This search looks for the pressure that gives YGaInN3 (C2/m) a density of 7.11 g/cm³. The tolerance is 0.02 g/cm³. Each run uses MACE-MPA-0 in MACE. Settings are fixed in advance. They are 0, 3, 6 and 12 GPa, and runs are possible at these only.

The search starts at 3 GPa. The result is 6.99 g/cm³. The value so far is too low. It is known that pressure raises the density. The next setting is therefore 6 GPa. It gives 7.12 g/cm³. The target is met. The search ends here, after two runs. By interpolation, the setting for exactly 7.11 g/cm³ is about 5.77 GPa.